This problem asks for the strain along [001] under uniaxial stress that brings the transverse strain of Y4Sc3InN8 (P2/m) to -0.409 %, within 0.040 %. Each run is a PBEsol calculation in VASP. The settings for which runs can be made are limited to -2, -1, +1 and +2 %. Values between or beyond these cannot be calculated.

At -2 %, the first calculation yields 0.431 %. The result so far is too high, and since a crystal that is stretched in one direction usually shrinks across it, the setting -1 % is the appropriate next step. It gives 0.210 %. The straight line through the two most recent results meets the target at roughly +1.8 %. At +2 %, the nearest setting available, the result is -0.385 %. The result agrees with the target of -0.409 % within the tolerance, so the search is complete after three runs.